# Locating a required formation energy among crystals that contain indium

The question is which of 11 crystals that contain indium has a formation energy of -0.41 eV/atom, within 0.05 eV/atom. The formation energy is calculated for one candidate at a time with SevenNet-0 in SevenNet 0.13.0.

The following table gives, for each candidate, the mean nearest-neighbour distance taken from earlier calculations.

```json
[
  {"candidate": "InCu3O2", "structure": "Pmma", "mean nearest-neighbour distance (Å)": 1.94},
  {"candidate": "AlGaIn2N4", "structure": "Ama2", "mean nearest-neighbour distance (Å)": 1.98},
  {"candidate": "Y2Sc3InN6", "structure": "Cm", "mean nearest-neighbour distance (Å)": 2.29},
  {"candidate": "ScAlGa4In2O12", "structure": "P1", "mean nearest-neighbour distance (Å)": 1.91},
  {"candidate": "AlInAu", "structure": "half-Heusler", "mean nearest-neighbour distance (Å)": 2.77},
  {"candidate": "Y2In8Co", "structure": "P4/mmm", "mean nearest-neighbour distance (Å)": 3.01},
  {"candidate": "GaInS2", "structure": "I222", "mean nearest-neighbour distance (Å)": 2.56},
  {"candidate": "ScInN2", "structure": "P-4m2", "mean nearest-neighbour distance (Å)": 2.13},
  {"candidate": "InCuSn2O6", "structure": "Amm2", "mean nearest-neighbour distance (Å)": 2.02},
  {"candidate": "Zr3InN4", "structure": "Pm-3m", "mean nearest-neighbour distance (Å)": 2.31},
  {"candidate": "GaInSbAs", "structure": "Pmm2", "mean nearest-neighbour distance (Å)": 2.62}
]
```

Earlier results show a trend for crystals that contain indium: those with a larger mean nearest-neighbour distance mostly have a higher formation energy. Candidates are chosen with this in mind.

For InCu3O2, the first candidate, the result is -0.52 eV/atom.

This is below the target, so a crystal with a larger mean nearest-neighbour distance is taken next. The choice is AlGaIn2N4, whose mean nearest-neighbour distance is 1.98 Å, and it gives -0.41 eV/atom.

The result matches the target of -0.41 eV/atom within the tolerance, so this crystal is the one sought, found after two runs.